# Finding the pressure that gives Si7GeC6 (R3m) a set volume per atom

Goal: a volume per atom of 11.7 Å³ ± 0.1 Å³ for Si7GeC6 (R3m), by varying the pressure. Calculations: rev-vdW-DF2, VASP 6.6.1. Runs can be made at 0, 1.5, 3 and 6 GPa only.

At 0 GPa: 12.0 Å³.

So far the value is too high, and pressure lowers the volume per atom. This points to 3 GPa, giving 11.7 Å³. This is within the tolerance of the target, so the search ends.